The electronic permittivity of crystals of three elements and the search for a target value

Which of 9 crystals of three elements has an electronic permittivity of 5.46, within 0.06? The electronic permittivity is calculated with HLE16 in VASP 6.6.1, one candidate at a time. The crystal structures were relaxed beforehand with r2SCAN. Known band gaps of the candidates, from earlier calculations:

| candidate | band gap (eV) |
|---|---|
| Mg3ZnTe4 (P-43m) | 2.833 |
| Ca2MgN2 (Cc) | 1.890 |
| LaTaO4 (Cmc2_1) | 1.941 |
| Hf3SnO8 (P2) | 3.924 |
| Mg3ZnSe4 (P-43m) | 3.472 |
| Mg6Se5S (P-62m) | 3.095 |
| HfSnO4 (Pnc2) | 3.511 |
| Mg6SeS5 (P-62m) | 3.970 |
| Ca3Mg3N4 (C2) | 1.595 |

The choice is guided by earlier results for crystals of three elements: a larger band gap mostly means a lower electronic permittivity.

First: Ca3Mg3N4, giving 5.55. To come down, the search turns to a larger band gap: Ca2MgN2 (band gap 1.890 eV) yields 5.45. The result meets 5.46 within the tolerance, and this crystal is the one looked for.